# Finding the share of Mn replaced by V that gives Mn2InB2 (Cmmm) a chosen lattice parameter b

Which share of Mn replaced by V gives Mn2InB2 (Cmmm) a lattice parameter b of 12.18 Å? A deviation of up to 0.01 Å is accepted. The lattice parameter b is calculated with PBEsol in GPAW. Runs are possible only at 0, 25, 50 and 100 %.

At 0 %, the result is 12.42 Å. The result is too high, and the first run sat at the edge of the range. So only one direction is left. Running 25 % gives 12.40 Å. That is closer, yet still short of the target. So we continue to 100 % and get 12.14 Å. Since the target falls between the values at 25 % and 100 %, 50 % comes next. This gives 12.19 Å. This is within the tolerance. The search ends.